## What biaxial strain in the (100) plane gives Cu2HgI4 (I-42m) the mean nearest-neighbour distance we are after

The question was at which biaxial strain in the (100) plane the mean nearest-neighbour distance of Cu2HgI4 (I-42m) reaches 2.664 Å, to within 0.001 Å. I've tried to answer it with MACE-MPA-0 calculations in MACE. I should mention that I'm limited to -2.4, -1.2, 0, +1.2 and +2.4 %, and runs at any other setting aren't possible.

A first calculation at +2.4 % came out at 2.676 Å.
Because stretching a crystal usually moves its atoms apart, a value that is too high tells you which side of the range to search. I therefore went to +1.2 % and got 2.673 Å.
Going by a straight line through the two most recent runs, the target should lie near −2.4 %. I used the nearest available setting, −2.4 %, which gave 2.663 Å.
That falls within the tolerance, so no further runs were needed.